**Search among crystals that contain bromine for a target band gap**

Among 11 crystals that contain bromine, a band gap of 0.965 eV, within 0.200 eV, is sought. Each candidate is calculated in turn with PBE in Elk. All calculations used structures relaxed earlier with PBEsol. The candidates and their known mean atomic mass are as follows.

| candidate | mean atomic mass (u) |
|---|---|
| AgBr (zinc blende) | 94 |
| SrBrF (P6_3/mmc) | 62 |
| Ba2BrN (R-3m) | 92 |
| LiBr (CsCl type) | 43 |
| RbBr (rock salt) | 83 |
| BaSrBrN (R3m) | 80 |
| Cd2AsBr (P3m1) | 95 |
| LuBr2 (fluorite) | 112 |
| AuBr (zinc blende) | 138 |
| CsScBr2Cl (P4/mmm) | 75 |
| Cs2AgBiBr6 (Fm-3m) | 106 |

The choice is guided by earlier results for crystals that contain bromine: a higher mean atomic mass usually comes with a smaller band gap.

First candidate: AuBr. Its band gap comes out as 0.000 eV. The value falls short of the target, so the next candidate has a lower mean atomic mass. LuBr2, at 112 u, gives 0.000 eV. The value lies below the target, so Cd2AsBr is chosen for its lower mean atomic mass, 95 u. It yields 0.000 eV. The result lies below the target, so RbBr is tried next, as its mean atomic mass is lower (83 u). It gives 4.374 eV. Drawing a straight line through the two most recent results points to a mean atomic mass of roughly 92 u. Among the candidates left, Ba2BrN lies closest, at 92 u, and its calculation returned 1.038 eV. The result is within the tolerance. This crystal is the one sought, found after five runs.